**Ionisation energy target across films with (001) faces**

Which of 9 films with (001) faces has an ionisation energy of 6.59 eV, within 0.09 eV? Candidates are calculated one by one with PBE in the unnamed code.

Band gap of the candidates, from earlier calculations:

| candidate | crystal structure | film | band gap (eV) |
|---|---|---|---|
| GeO2(001) | rutile | 7.3 Å | 0.486 |
| AgP2(001) | P2_1/c | 18.1 Å | 0.247 |
| CdAs(001) | Pbca | 4.1 Å | 1.067 |
| Zr3HfO8(001) | Immm | 6.9 Å | 3.747 |
| MgTe(001) | rock salt | 17.9 Å | 0.574 |
| MoPbO4(001) | I4_1/a | 6.2 Å | 3.127 |
| BiSeCl(001) | Pnma | 7.8 Å | 1.802 |
| SiGeO4(001) | P2_1/c | 9.4 Å | 2.642 |
| MnMoO4(001) | P2/c | 9.9 Å | 0.853 |

Guide for the selection: in earlier results for films with (001) faces, band gaps and ionisation energies mostly rise together.

1. The first crystal calculated is Zr3HfO8(001), with an ionisation energy of 7.36 eV.
2. The result is above target, so SiGeO4(001), with a smaller band gap of 2.642 eV, is next. It gives 7.10 eV.
3. A straight line through the last two results puts the target at a band gap of about 0.475 eV. Closest remaining: GeO2(001) (0.486 eV), giving 7.05 eV.
4. This is too high, so a crystal with a smaller band gap comes next: AgP2(001), whose band gap is 0.247 eV. It gives 5.13 eV.

Search closed without a match. From the results so far and the selection rule, the wanted crystal should have a band gap between 0.247 eV and 0.486 eV, but none of the untried candidates falls in that range. Closest result: 7.05 eV for GeO2(001).